There are 11 crystals of space group P2_1/m to choose from. We want one whose band gap is 1.91 eV, within 0.20 eV, and we calculate one candidate at a time with HSE06+D3 in VASP.

The volume per atom of each candidate has been calculated before. These results are collected below.

```json
[
  {"candidate": "GeH9C3Cl", "volume per atom (Å³)": 11.4},
  {"candidate": "HfSe3", "volume per atom (Å³)": 23.7},
  {"candidate": "PbH9C3Cl", "volume per atom (Å³)": 12.0},
  {"candidate": "HfS3", "volume per atom (Å³)": 20.6},
  {"candidate": "ZrS3", "volume per atom (Å³)": 21.1},
  {"candidate": "SnH9C3I", "volume per atom (Å³)": 14.2},
  {"candidate": "SiH9C3Cl", "volume per atom (Å³)": 11.2},
  {"candidate": "SnH9C3Br", "volume per atom (Å³)": 12.8},
  {"candidate": "ZrSe3", "volume per atom (Å³)": 24.2},
  {"candidate": "SnH9C3Cl", "volume per atom (Å³)": 12.1},
  {"candidate": "TiS3", "volume per atom (Å³)": 18.5}
]
```

We can make use of earlier results for crystals of space group P2_1/m. In those, the volume per atom and the band gap mostly move in opposite directions, so a larger volume per atom points to a smaller band gap.

First in line is HfSe3. The calculated band gap is 1.09 eV. Too low. To bring the value up, we move to a smaller volume per atom. The next candidate is ZrS3 with 21.1 Å³, and it gives 1.98 eV. We are now within the tolerance, so this is the crystal the search was meant to find.